What share of Co replaced by Ir brings the lattice parameter c of CoSn (P6/mmm) to 4.219 Å? We accept anything within 0.010 Å and find it with r2SCAN calculations in the unnamed plane-wave code. The settings we can run are 0, 33.3, 66.7 and 100 %, and those are the only ones available to us.

Starting at 66.7 %, we get 4.299 Å. The value is above the target, and one point doesn't show us the direction. A second run at 0 % gives 4.187 Å.

The linear estimate from the last two runs is about 19 %. We take 33.3 %, the nearest setting we have, which gives 4.246 Å. So the search ends without a setting that works. The results for 0 % and 33.3 % sit on either side of 4.219 Å, and each is outside the tolerance. Of the two, 33.3 % comes closest, with 4.246 Å. Drawing a straight line between them, we would reach the target at roughly 18 %.